Goal: find the strain along [0001] under uniaxial stress at which ZnSiS3 (R3c) has a volume per atom of 17.224 Å³ (±0.020 Å³). All runs used PBE in GPAW. Runs are only available at -1, 0, +1 and +2 %.

The first run, at +1 %, gives 17.444 Å³. Since stretching a crystal usually gives it more volume and the value so far is too high, 0 % is the next setting to try. It gives 17.326 Å³. A linear estimate from the last two runs points to about -0.9 %, so I ran the nearest setting, -1 %: 17.213 Å³. That is within the tolerance, so the search stops here.